The aim is to identify, among 13 crystals that contain nitrogen, a crystal whose mean nearest-neighbour distance is 2.329 Å within 0.030 Å. Candidates are calculated sequentially with PET-OMAD-S, using UPET 0.3.1. For each candidate, the mean atomic mass is known in advance. The values are as follows.

\begin{tabular}{lrr}
\hline
candidate & structure & mean atomic mass (u) \\
\hline
AlIn3Sb3N & Pmm2 & 94 \\
In4As2PN & Pm & 82 \\
MoSiN2 & P4/mmm & 38 \\
Y2Sc4AlGaN8 & Cmmm & 35 \\
GaIn4As4N & I-4m2 & 84 \\
Zr2HfNbN4 & P-6m2 & 64 \\
WN2 & P6\_3/mmc & 71 \\
Ti2N2O & Cmc2\_1 & 28 \\
Al5InAs3N3 & P3m1 & 43 \\
NbN & rock salt & 53 \\
AlIn4As3N2 & R3m & 74 \\
TaAlN & P4/nmm & 74 \\
ScBN2 & R3 & 21 \\
\hline
\end{tabular}

Among crystals that contain nitrogen, a higher mean atomic mass has in earlier results mostly gone with a larger mean nearest-neighbour distance, and the choice is made accordingly.

Starting with ScBN2, the calculated mean nearest-neighbour distance is 1.611 Å. With the value too low, the next choice is AlIn4As3N2, whose mean atomic mass of 74 u is higher. The calculation gives 2.330 Å. With this result the target of 2.329 Å is met within the tolerance, and the search among the crystals ends here.